The target is an electron affinity of 4.046 eV, within 0.070 eV. The candidates are 10 films with (11-20) faces. They are calculated one after the other with PBEsol+D3(BJ) in GPAW 26.7.0. Before these calculations, the structures had been relaxed with r2SCAN.

For each candidate, the band gap is known from earlier calculations. The table shows these values.

```
candidate        crystal structure    film  band gap (eV)
Al2SbAs(11-20)                 R3m  10.5 Å           0.53
MgBeSe2(11-20)                P3m1   7.8 Å           3.01
AlInSbP(11-20)                 R3m   6.4 Å           0.43
Al2InP3(11-20)                P3m1   4.0 Å           2.19
ZnHgTeSe(11-20)               P3m1   6.5 Å           1.37
AlBN2(11-20)                  P3m1   5.7 Å           2.43
InBP2(11-20)                   R3m   5.4 Å           0.20
Zn2TeSe(11-20)                P3m1   4.2 Å           2.72
Cs2O(11-20)                   R-3m  18.6 Å           0.85
In2SbAs(11-20)                 R3m   8.9 Å           0.71
```

The choice is guided by earlier results. For films with (11-20) faces, a larger band gap mostly means a smaller electron affinity.

1. Cs2O(11-20) is calculated first and gives 1.383 eV.
2. The value falls short. A smaller band gap should help, so InBP2(11-20) (0.20 eV) is next. It gives 4.017 eV.

Its result meets the target of 4.046 eV. This crystal is the answer.